Aim: among 9 crystals of space group C2, find one with a formation energy of 0.368 eV/atom, within 0.060 eV/atom. Candidates are calculated one by one with PBE in GPAW 26.7.0. From earlier calculations, the candidates have the following mean nearest-neighbour distances:

| candidate | mean nearest-neighbour distance (Å) |
|---|---|
| TaNb3Bi4 | 2.88 |
| Cd4CuAuSn4 | 2.76 |
| MnZnSb2O7 | 1.95 |
| CdHg5S6 | 2.41 |
| Al10Ga2C3 | 2.09 |
| GaAlAs2 | 2.49 |
| ScTaGa2Si2 | 2.68 |
| Si2SnO6 | 1.68 |
| Ga2Cu2Se3S | 2.37 |

For crystals of space group C2, earlier results suggest that the formation energy is mostly higher where the mean nearest-neighbour distance is larger, so the choice follows the mean nearest-neighbour distance.

1. Starting with Cd4CuAuSn4, the calculated formation energy is 0.002 eV/atom.
2. The result is too low. Next comes TaNb3Bi4, whose mean nearest-neighbour distance is larger (2.88 Å). It gives 0.338 eV/atom.

This crystal is the one the search was looking for.